Among 13 single layers, the aim was to find one with an electron affinity of 3.35 eV within 0.10 eV. The electron affinity was calculated for one candidate at a time with LDA in VASP 6.6.1. For each candidate, the band gap was already available from earlier calculations and is listed here.

| candidate | band gap (eV) |
|---|---|
| Sn2Se3S | 0.67 |
| MgCl2 | 6.05 |
| CdI2 | 2.33 |
| TaReS4 | 1.41 |
| CdBr2 | 3.26 |
| Y2MgH8 | 2.42 |
| CdCl2 | 3.94 |
| Bi2Te2S | 0.86 |
| MgAl2H8 | 4.45 |
| TaVGeS6 | 0.25 |
| ZnCd3Br8 | 3.32 |
| ZrHfPtS6 | 1.24 |
| B3PN2 | 1.94 |

Earlier results for single layers showed that those with a larger band gap mostly had a smaller electron affinity. This guided the choice of candidates. A first calculation for Bi2Te2S yielded an electron affinity of 4.72 eV. Since the value exceeded the target, the next candidate had a larger band gap. This was CdBr2 (3.26 eV), which gave 4.01 eV. According to a linear estimate, the target corresponded to a band gap of about 5.49 eV. The next candidate was MgCl2 (6.05 eV), which gave 2.28 eV. A straight line through the last two results placed the target at a band gap of about 4.32 eV. Of the remaining candidates, MgAl2H8 came closest (4.45 eV) and gave 3.39 eV. This matched the target of 3.35 eV within the tolerance, so this crystal was the one being looked for.